The question is which of 9 crystals of space group P4/mmm has a bulk modulus of 36.61 GPa, within 6.00 GPa. The bulk modulus is calculated for one candidate at a time with MACE-MPA-0 in MACE 0.3.16. For each candidate, the table below lists the volume per atom from earlier calculations.

\begin{tabular}{lr}
\hline
candidate & volume per atom (Å³) \\
\hline
HfTiC2 & 11.57 \\
Au6PdPt & 17.38 \\
Al2CoMo & 13.29 \\
Sr3Ta2SnO9 & 13.65 \\
Co5Si3Ge2 & 11.08 \\
AlInSe2 & 23.45 \\
KCuO & 20.57 \\
FeCo6Pt & 11.77 \\
NaSb & 26.49 \\
\hline
\end{tabular}

For crystals of space group P4/mmm, earlier results suggest that a larger volume per atom mostly goes with a lower bulk modulus, and the choice of candidates follows this.

The first candidate is Au6PdPt, and its bulk modulus comes out as 149.37 GPa.

Above target. The next choice is AlInSe2, with a larger volume per atom of 23.45 Å³, giving 45.47 GPa.

Since the value is too high, a larger volume per atom is needed. NaSb has 26.49 Å³ and gives 35.08 GPa.

This is the crystal that was looked for, so the search ends here.